Using PET-OMAD-S in UPET, we calculate the shear modulus of 12 crystals that contain gallium one by one until a value of 33 GPa, within 1 GPa, is found.

Values of mean nearest-neighbour distance for all candidates, known from earlier calculations, are collected in the table below.

| candidate | structure | mean nearest-neighbour distance (Å) |
|---|---|---|
| BaGaGeH | P3m1 | 2.1412 |
| Al3Ga2Sb3As2 | Cm | 2.5340 |
| AlGa2InSbAs3 | Pmm2 | 2.5085 |
| ScGaInN3 | P3m1 | 2.2019 |
| Al3Ga2BSb6 | P3m1 | 2.5552 |
| AlGa2Bi3 | P-3m1 | 2.9735 |
| AlGa2As3 | Cc | 2.4544 |
| AlGa4In3As8 | Pm | 2.4921 |
| Ga3InSb4 | P-4m2 | 2.6733 |
| GaIn4BP6 | Cm | 2.3257 |
| Ga5Sb4P | R3m | 2.5518 |
| LiGaSi | half-Heusler | 2.5324 |

Earlier results for crystals that contain gallium show that those with a larger mean nearest-neighbour distance mostly have a lower shear modulus. This guides the choice of candidates.

The first candidate is AlGa2InSbAs3, with a calculated shear modulus of 29 GPa.

To raise the result, we select AlGa2As3, with a smaller mean nearest-neighbour distance of 2.4544 Å. Its value is 37 GPa.

A straight line through the two most recent results meets the target at a mean nearest-neighbour distance near 2.4815 Å. The nearest remaining candidate, AlGa4In3As8 with 2.4921 Å, gives 30 GPa.

No untried candidate has a mean nearest-neighbour distance in the interval from 2.4544 Å to 2.4921 Å, which is where the results and the search rule locate the wanted crystal. The search therefore stops here. The nearest result was that of AlGa4In3As8, 30 GPa.